# Finding the biaxial strain in the (10-10) plane that gives Zn2GeSnO6 (R3) the wanted mean nearest-neighbour distance

I ran rigid-ion Morse in LAMMPS 22 Jul 2025 to find the biaxial strain in the (10-10) plane at which Zn2GeSnO6 (R3) reaches a mean nearest-neighbour distance of 1.941 Å. The tolerance was 0.002 Å. The runs are limited to -3, -1.5, 0, +1.5 and +3 %.

The first run, at 0 %, gives 1.935 Å. The current value is too low. The relevant fact here is that stretching a crystal usually moves its atoms apart. Following it, the next setting is +3 %. That run gives 1.949 Å. A straight line through the last two runs reaches the target at about +1.3 %. The nearest available setting is +1.5 %, which gives 1.942 Å. That result meets the target within the tolerance. No further runs are needed.